I used PBEsol in the unnamed plane-wave code to find which of 14 films with (111) faces reaches a surface energy of 2.49 J/m². The tolerance was 0.10 J/m², and each run covered one candidate. I looked up the mean nearest-neighbour distance for each candidate in earlier calculations. The table below lists them.

| candidate | crystal structure | film | mean nearest-neighbour distance (Å) |
|---|---|---|---|
| PdRu3(111) | Cu3Au type | 8.7 Å | 2.587 |
| Sn(111) | fcc | 8.4 Å | 3.159 |
| W(111) | bcc | 16.4 Å | 2.639 |
| Sc6In2O(111) | Fm-3m | 10.3 Å | 2.401 |
| TiCo3(111) | Cu3Au type | 8.2 Å | 2.455 |
| PdTe2(111) | Pa-3 | 3.8 Å | 2.835 |
| Rb2SbCl6(111) | Fm-3m | 11.7 Å | 2.723 |
| Ga2Au(111) | antifluorite | 3.5 Å | 2.552 |
| IrSn2(111) | fluorite | 14.7 Å | 2.728 |
| Cu(111) | fcc | 10.3 Å | 2.507 |
| Th3Na(111) | Cu3Au type | 11.4 Å | 3.369 |
| CoPt3(111) | Cu3Au type | 11.1 Å | 2.657 |
| ScAl3(111) | Cu3Au type | 11.8 Å | 2.842 |
| Cs2SnI6(111) | Fm-3m | 13.3 Å | 3.111 |

The choice was guided by earlier results for films with (111) faces. In those, a larger mean nearest-neighbour distance mostly came with a lower surface energy.

1. The first candidate is Th3Na(111). Its surface energy comes out as 0.93 J/m².
2. That is too low. So the next candidate has a smaller mean nearest-neighbour distance: ScAl3(111), at 2.842 Å. It gives 1.40 J/m².
3. This falls short. PdRu3(111) has a smaller mean nearest-neighbour distance, 2.587 Å, so I tried it next. It gives 2.46 J/m².

That settles it, after three runs in total.